We search 12 films that contain lithium for an ionisation energy of 4.398 eV within 0.200 eV, running r2SCAN in VASP 6.6.1 for one candidate after another.

Earlier calculations give the following values of band gap for the candidates.

| candidate | crystal structure | film | band gap (eV) |
|---|---|---|---|
| Li2TiF6(001) | P4_2/mnm | 9.1 Å | 5.2 |
| Li2Se(111) | antifluorite | 10.3 Å | 3.8 |
| LiNbO3(001) | C2/c | 9.8 Å | 3.2 |
| Ba2Li2CS(11-20) | P-6m2 | 6.2 Å | 0.3 |
| LiNbO2(11-20) | P6_3/mmc | 5.7 Å | 0.2 |
| Li2GeO3(100) | Cmc2_1 | 14.5 Å | 4.5 |
| LiH(001) | rock salt | 16.1 Å | 2.9 |
| Li2SiO3(110) | Cmc2_1 | 14.0 Å | 5.0 |
| LiC(100) | Immm | 5.4 Å | 3.8 |
| LiSi2N3(110) | Cmc2_1 | 13.8 Å | 4.2 |
| Li3Al2GaO6(010) | C2/m | 4.3 Å | 3.1 |
| Li4HN(001) | I4_1/a | 12.3 Å | 1.2 |

Previous results for films that contain lithium show band gap and ionisation energy rising together in most cases, with a larger band gap usually paired with a higher ionisation energy. This guides the selection. The search begins with Ba2Li2CS(11-20), whose ionisation energy is 2.376 eV. That is too low, so a crystal with a larger band gap comes next: LiH(001), with a band gap of 2.9 eV. It gives 4.314 eV. The search therefore ends here, with this crystal as the one sought.